Our target is a Grüneisen parameter of 0.461, with a tolerance of 0.070, somewhere among 9 crystals that contain aluminium. We calculate the candidates one by one with PET-OMAD-S in UPET.

We start from the Debye temperature of the candidates, taken from earlier calculations and collected in the table below.

```
candidate	structure	elastic Debye temperature (K)
AlNiCu	P3m1	432.40
NaAlSi	P4/nmm	387.08
ScAl3N4	Pm-3m	1083.40
Al2O3	R-3c	1002.44
LiAlGe	half-Heusler	457.84
Al2CoCu	Heusler	446.36
InAlSb2	R3m	232.63
Al3InSb4	P-4m2	252.72
Ga3AlAs4	R3m	321.40
```

The search is guided by a trend seen in earlier results for crystals that contain aluminium. Those with a higher Debye temperature mostly also have a larger Grüneisen parameter.

For the first candidate, Al2CoCu, the calculation gives 2.118. The result is above the target. We move to a crystal with a lower Debye temperature, InAlSb2 at 232.63 K, and obtain 0.167. A straight line through the last two results puts the target at a Debye temperature of about 264.84 K. Of the candidates left, Al3InSb4 comes nearest (252.72 K), and it gives 0.309. The target lies above this result, so the search continues with Ga3AlAs4, which has a higher Debye temperature of 321.40 K. It yields 0.690. For a target of 0.461, the results so far and the search rule place the required Debye temperature between 252.72 K and 321.40 K. None of the candidates not yet tried has a Debye temperature in that window, so the search ends without a match after four runs. The best result was 0.309, found for Al3InSb4.